## The pressure at which TaGaCu4O8 (I-4m2) reaches a chosen volume per atom

The question is which pressure gives TaGaCu4O8 (I-4m2) a volume per atom of 10.92 Å³, to within 0.04 Å³, and it is answered by r2SCAN calculations in the unnamed code. Here the available settings are 0, 2, 4, 6 and 8 GPa, and results exist for no others.

We begin at 0 GPa and obtain 11.43 Å³.
The result up to now is too high. It is known that pressure lowers the volume per atom, so the setting should be changed in that sense, and we therefore try 2 GPa, obtaining 11.12 Å³.
On a straight line through the last two points, the target lies at about 3.3 GPa. The closest setting we can use is 4 GPa, and there the result is 10.90 Å³.
This is within the tolerance, so the search ends here after three runs.

For reference, all of these runs are collected in the following table in the order they were made.

```
pressure (GPa)  volume per atom (Å³)
0                              11.43
2                              11.12
4                              10.90
```